Screening crystals of three elements by longitudinal speed of sound

This search runs through 11 crystals of three elements one by one. It stops at a longitudinal speed of sound of 5.3 km/s, within 0.3 km/s. All calculations use PBEsol in VASP.

Earlier calculations supply the volume per atom for each candidate. The table below gives them.

```
candidate  structure  volume per atom (Å³)
YBiO3           P3m1                14.290
Hg4Te3S         Pmm2                32.131
B4AsN3         P-43m                 7.680
LuAlIn2       P4/mmm                21.427
Cr4AlGa       P4/nmm                12.134
GaBAs2         P-4m2                17.833
BaTiSe3         P3m1                26.122
TiSi5N8        F-43m                 8.747
NaMgSb        P4/nmm                27.007
In2Se2S         Imm2                27.671
La2SO2         P-3m1                19.192
```

Among crystals of three elements, a larger volume per atom mostly goes with a lower longitudinal speed of sound. Earlier results show this. The choice of candidate follows it.

1. First up: B4AsN3, with a calculated longitudinal speed of sound of 11.6 km/s.
2. The result exceeds the target. So the search moves to a larger volume per atom, picking BaTiSe3 (26.122 Å³). The result is 3.9 km/s.
3. Linear estimate for the volume per atom: about 22.769 Å³. Nearest remaining candidate: LuAlIn2, at 21.427 Å³. Result: 3.8 km/s.
4. LuAlIn2 breaks the rule of thumb. Its result lies further from the target. So the volume per atom is not all that counts. Since the value is too low, the next choice is GaBAs2, whose volume per atom is smaller at 17.833 Å³. The result is 5.9 km/s.
5. By a linear estimate, the target lies near a volume per atom of 18.860 Å³. The next candidate is La2SO2 (19.192 Å³), the closest left. It gives 5.5 km/s.

This is the crystal sought. The search ends after five runs.